Among 8 crystals of three elements, one with a minimum direct gap of 1.3 eV, within 0.2 eV, is sought. Candidates are calculated one at a time with HSE06@PBE in GPAW. The structures used here are those relaxed with LDA. Known mean atomic mass of the candidates:

\begin{tabular}{lr}
\hline
candidate & mean atomic mass (u) \\
\hline
SrAu2Se4 (I4\_1/a) & 113.9 \\
AlGaO3 (C2/m) & 28.9 \\
Al2GaAs3 (I-4m2) & 58.1 \\
NaIO4 (I4\_1/a) & 35.6 \\
GaAl3As4 (Cm) & 56.3 \\
InAlSb2 (R3m) & 96.3 \\
NaAlO2 (R-3m) & 20.5 \\
Al6As5P (P3m1) & 47.3 \\
\hline
\end{tabular}

In earlier results for crystals of three elements, the minimum direct gap is mostly smaller where the mean atomic mass is higher. Candidates are chosen accordingly. First candidate: AlGaO3, giving 5.4 eV. To bring the value down, InAlSb2 with a higher mean atomic mass (96.3 u) is calculated next: 1.3 eV. The result is within the tolerance, and this crystal is the one sought.